Our task is to find the biaxial strain in its plane for which the minimum direct gap of WTeSe (single layer) comes to 1.39 eV, allowing a deviation of 0.01 eV. The calculations are done with PW91 in FLEUR MaX-R8.1. Keep in mind that a different method, PBEsol, was used to relax the crystal structures before these calculations were done. The available settings are -0.5, 0, +0.5 and +1 %. Any answer therefore has to be one of these values.

To start, we try 0 %, which gives 1.51 eV. We are above the target. To learn which way to go, we need a second run, and at -0.5 % it gives 1.58 eV.

From a linear estimate based on the last two runs, about +0.86 % should reach the target. The closest setting available is +1 %, giving 1.39 eV. The value is within the tolerance, which completes the search after three runs.

The table below lists every run described above, in the order in which it was made.

| strain (%) | minimum direct gap (eV) |
|---|---|
| 0 | 1.51 |
| -0.5 | 1.58 |
| 1 | 1.39 |